For AlGa (R-3m), the biaxial strain in the (10-10) plane yielding an in-plane stress of -2.437 GPa to within 0.200 GPa is sought. MACE-MPA-0 calculations with MACE are used for this purpose. No settings other than -3, -1.5, +1.5 and +3 % were available for the calculations.

An initial run at -1.5 % yields -1.219 GPa.

-3 % was tried next, because the value so far was too high and more stretching needs more tensile stress. It gave -2.298 GPa. With this value, the target of -2.437 GPa is reached within the tolerance after two runs, and the search was stopped.